**Looking for the biaxial strain in its plane that gives C (single layer) the wanted work function**

Task: tune the biaxial strain in its plane until C (single layer) has a work function of 4.41 eV, within 0.02 eV. All runs are PW91 in PySCF 2.15.1. Structures come from an earlier relaxation with PBE. The available settings are limited to -1.2, 0, +1.2 and +2.4 %, and the answer must be sought among these.

First run at 0 %: 4.31 eV.

That falls short, but one run isn't enough to pick a direction. At +1.2 % we get 4.42 eV.

Close enough to 4.41 eV, so we're done.

Interpolated between runs, exactly 4.41 eV would come at roughly +1.09 %.